This section finds the biaxial strain in the (001) plane giving TiO2 (Pbca) a mean nearest-neighbour distance of 1.8887 Å, within 0.0004 Å, using SevenNet-0 calculations in SevenNet 0.13.0. No runs are provided outside the set -0.5, 0, +0.5 and +1 %.

At −0.5 %, the first calculation yields 1.8837 Å. Value so far: too low. Physically, stretching a crystal usually moves its atoms apart. The search therefore moves to 0 %, with the result 1.8859 Å. A linear estimate based on the last two runs gives +0.64 %. The closest available setting is +0.5 %. It yields 1.8889 Å. This is within the tolerance, and the search ends.